To identify the biaxial strain in the (001) plane giving a density of 4.59 g/cm³ (tolerance 0.01 g/cm³) for Sc4Al2CuAg (P4/mmm), we performed LDA calculations in VASP at several settings. Runs are available at -2, -1, 0, +1 and +2 % and at no other settings.

Starting at -2 %, we obtain 4.70 g/cm³. The value obtained so far is too high. Since stretching a crystal usually lowers its density, the next run was made at -1 %, which gives 4.67 g/cm³. A straight line through the last two runs reaches the target at about +1.7 %. The nearest available setting is +2 %, which gives 4.59 g/cm³. With the target of 4.59 g/cm³ now matched within the tolerance, the search ends after three runs.

The runs discussed in this section are tabulated below in order of execution.

\begin{tabular}{lr}
\hline
strain (\%) & density (g/cm³) \\
\hline
-2 & 4.70 \\
-1 & 4.67 \\
2 & 4.59 \\
\hline
\end{tabular}